**Search of crystals that contain nickel for a given basal-plane phonon-limited resistivity at 300 K**

This search looks for a crystal among 12 crystals that contain nickel whose basal-plane phonon-limited resistivity at 300 K comes to 8.5 μΩ cm, to within 0.4 μΩ cm. Each is calculated in turn with r2SCAN in the unnamed plane-wave code.

Drude plasma energy of the candidates, from earlier calculations:

| candidate | structure | Drude plasma energy (eV) |
|---|---|---|
| Al3NiCu2 | P-3m1 | 6.66 |
| InNiAu2 | I-4m2 | 6.41 |
| BaNiCu2 | R3m | 4.72 |
| CaNi2Ge2 | I4/mmm | 5.34 |
| Sr2NiCuAs2 | P-6m2 | 3.25 |
| AlNi | WC type | 6.26 |
| NiAuSn2 | P-3m1 | 6.44 |
| Ni2Pd2SiGe | P4mm | 3.56 |
| Al3Ni2Ag | P4/mmm | 7.04 |
| In3Ni2 | P-3m1 | 5.16 |
| Al3NiRh2 | P4/mmm | 4.96 |
| Al3NiIrRu | P3m1 | 4.56 |

Earlier results for crystals that contain nickel show that a higher Drude plasma energy mostly comes with a lower basal-plane phonon-limited resistivity at 300 K. This guides the choice of candidate.

1. First candidate: In3Ni2. Basal-plane phonon-limited resistivity at 300 K: 6.4 μΩ cm.
2. The result is below target, so Al3NiIrRu, with a lower Drude plasma energy of 4.56 eV, is next. It gives 8.8 μΩ cm.

This crystal is the one the search was looking for.